Searching crystals of space group R3m for a wanted maximum atomic spin moment

Our aim was to find a candidate among 12 crystals of space group R3m with a maximum atomic spin moment within 0.2 μB of 1.7 μB. The calculations were done one crystal at a time in Quantum ESPRESSO with PBEsol.

For each candidate, the volume per atom is known from previous calculations:

| candidate | volume per atom (Å³) |
|---|---|
| CaMnSeS | 20.61 |
| CoCu2Ag | 12.59 |
| Ti2O3 | 10.73 |
| MnCdS2 | 22.88 |
| LiMg2Mn3O8 | 9.81 |
| Co7W3Mo3 | 12.32 |
| MnCdTe2 | 32.36 |
| MnAsO3 | 12.49 |
| Mn2CoNiSb2 | 15.98 |
| MnCdSe2 | 26.26 |
| Al2Co2Cu | 12.38 |
| TiNi2Cu | 11.85 |

Earlier results for crystals of space group R3m show that those with a larger volume per atom mostly have a larger maximum atomic spin moment. We used this to guide which candidate to try.

We started with TiNi2Cu, which gives 0.4 μB.

This is too low, so next we tried a crystal with a larger volume per atom: Mn2CoNiSb2, whose volume per atom is 15.98 Å³. It gives 3.3 μB.

A linear estimate based on the last two results gives a volume per atom of about 13.70 Å³. Of the remaining crystals, CoCu2Ag is closest at 12.59 Å³, and its result is 1.8 μB.

Since this is within the tolerance of the target, we can stop here.